We look for the pressure that brings the volume per atom of Al2BN3 (P3m1) to 8.755 Å³, within 0.020 Å³, using PET-OMAD-S calculations in UPET. We can compute the crystal only at 0, 3, 6, 9 and 12 GPa.

The search opens at 0 GPa with a result of 8.980 Å³. The current value is too high. It is known that pressure lowers the volume per atom, so the search shifts to 3 GPa and finds 8.865 Å³. Drawing a straight line through the two latest points puts the target near 5.9 GPa. At 6 GPa, the nearest setting we can use, the value is 8.757 Å³. This one is within the tolerance, and the search finishes.